We determine the strain along [1-100] under uniaxial stress at which GaInS2 (P-6m2) attains a minimum direct gap of 1.917 eV to within 0.007 eV, using HSE06@PBE in GPAW. Before the calculations, each crystal structure was relaxed with PBE+D3(BJ). The accessible settings are restricted to -2.25, -1.5, -0.75 and 0 %.

The first run, at -0.75 %, gives 1.866 eV. This is too low, and one run does not show which direction raises it. A second run at 0 % gives 1.812 eV. A straight line through the last two runs reaches the target at about -1.46 %. The nearest available setting, -1.5 %, gives 1.916 eV. This value falls inside the tolerance, which concludes the search.